### Search over share of N replaced by O for a given gap between filled and empty levels of Si5SnN8 (Pm)

For Si5SnN8 (Pm), we look for the share of N replaced by O at which the gap between filled and empty levels equals 3.54 eV within a tolerance of 0.20 eV. The answer is found by running r2SCAN calculations in VASP 6.6.1 at several settings. The settings available for runs are 0, 4.17, 6.25 and 12.5 %, and each run uses exactly one of them.

The initial run is made at 6.25 % and gives 0.48 eV.
Because the value falls short of the target and the right direction cannot be told from a single run, a second run is placed at 0 %, with the result 3.56 eV.
The result falls within the tolerance around the target 3.54 eV, which ended the search after two runs.